Finding the pressure at which HfSi2GeO8 (Pmmm) reaches a wanted lattice parameter c

We look for the pressure at which HfSi2GeO8 (Pmmm) has a lattice parameter c of 6.263 Å (to within 0.008 Å), using r2SCAN in VASP. Runs can be performed at 0, 5, 10 and 20 GPa, but not at any intermediate setting.

Our first run is at 10 GPa and gives 6.221 Å. The value we have is too low, and pressure usually shortens the lattice parameters. This places the next run at 0 GPa, which returns 6.308 Å. By a linear estimate the target lies near 5.2 GPa. The nearest setting we can use is 5 GPa, which gives 6.262 Å. The result falls within the tolerance, and no further runs are needed.

For reference, all of these runs are collected below in the order they were carried out.

\begin{tabular}{lr}
\hline
pressure (GPa) & c (Å) \\
\hline
10 & 6.221 \\
0 & 6.308 \\
5 & 6.262 \\
\hline
\end{tabular}